Finding the pressure that gives LiH (rock salt) a chosen Poisson's ratio

Calculations with PBEsol, run in VASP 6.6.1, can tell us at which pressure the Poisson's ratio of LiH (rock salt) comes to 0.169, within a tolerance of 0.005. Only the following settings can be computed: 0, 5, 10 and 20 GPa.

At 0 GPa, the starting point, the result is 0.068. The first run already used a setting at one end of the available range, and its result came out too low. That leaves only settings on one side to try, so the next run uses 10 GPa. It gives 0.142. Continuing in the same direction, to 20 GPa, gives 0.169, since the previous step had not gone far enough. With this, the target of 0.169 is met within the tolerance, and no further runs are needed.